**Memo: which of the crystals of space group P3m1 that contain ruthenium meets the wanted density**

Out of 11 crystals of space group P3m1 that contain ruthenium, I want one whose density comes to 15.87 g/cm³ within 0.30 g/cm³. The calculations use PBEsol in VASP, and I do them for one candidate at a time. Known values of the mean atomic mass for all candidates:

```
candidate    mean atomic mass (u)
TaCrRu2N4                    61.4
Ru3Mo2                       99.0
Co3Ru2Mo                     79.1
Ni2Ir3Ru                    132.5
NiRu2Mo2Si4                  62.8
Ir3Ru7                      128.4
NbCrRu2N4                    50.4
Co2RhRu                      80.5
NbRuMo                       96.6
VCrRu2N4                     45.1
CoRu                         80.0
```

My choice follows a trend from earlier results for crystals of space group P3m1 that contain ruthenium: a higher mean atomic mass mostly means a higher density.

1. The first calculation, for NbCrRu2N4, gives a density of 8.61 g/cm³.
2. Since the result is below the target, I picked a crystal with a higher mean atomic mass: Ir3Ru7, at 128.4 u. It gives 15.74 g/cm³.

This crystal meets the criterion, so I stopped after two runs.